# WSeS (P-3m1): adjusting number of layers to reach a set band gap

The band gap of WSeS (P-3m1) should come to 1.37 eV, within 0.05 eV. The number of layers that achieves this is sought with optB88-vdW in SIESTA. The crystal structures were relaxed beforehand with PBE+D3(BJ). The available settings are 1, 2, 3 and 5 layers, and nothing in between can be run.

At 5 layers, the first result is 0.84 eV.

Already at an end of the range, the first run gave a value that is too low. That leaves settings on one side only. Next is 2 layers, which gives 1.40 eV. This lies within the tolerance. Done in two runs.